The task is to identify, among 15 films that contain lead, one with a surface energy of 2.102 J/m² within 0.040 J/m². Calculations with r2SCAN+rVV10 in the unnamed code are carried out for one candidate at a time.

Earlier calculations give the following values of the mean nearest-neighbour distance for the candidates.

| candidate | crystal structure | film | mean nearest-neighbour distance (Å) |
|---|---|---|---|
| SnPb2Te2Se(10-10) | P-3m1 | 15.7 Å | 3.00 |
| PbS(110) | rock salt | 18.8 Å | 2.85 |
| PbSe(110) | rock salt | 6.6 Å | 3.00 |
| Pb3SeS2(010) | Immm | 9.0 Å | 2.91 |
| Ca2PbO4(010) | Pbam | 19.8 Å | 2.20 |
| K2Ge2Pb2O7(10-10) | P-3 | 10.0 Å | 1.95 |
| PbO2(010) | Pbcn | 11.9 Å | 2.11 |
| Sn3PbO8(010) | Cmmm | 10.4 Å | 2.03 |
| Si2Pb3C(100) | I-4m2 | 4.1 Å | 2.42 |
| Pb5Te3Se2(11-20) | R-3m | 8.9 Å | 2.96 |
| SnPb2Se3(11-20) | P-3m1 | 6.4 Å | 2.89 |
| MoPbO4(001) | I4_1/a | 6.2 Å | 1.89 |
| PbSe2(100) | I4/mcm | 12.8 Å | 2.61 |
| Si3PbC4(11-20) | P3m1 | 4.9 Å | 1.82 |
| CdPbTe2(11-20) | R-3m | 11.2 Å | 2.95 |

Earlier results for films that contain lead show that those with a larger mean nearest-neighbour distance mostly have a lower surface energy, and this guides the choice of candidates. The first candidate is K2Ge2Pb2O7(10-10), whose surface energy comes out as 0.787 J/m². The result lies below the target. Accordingly, Si3PbC4(11-20) was selected, whose mean nearest-neighbour distance of 1.82 Å is smaller. Its calculation yielded 2.116 J/m². This identifies the crystal sought, and no further candidates need to be examined.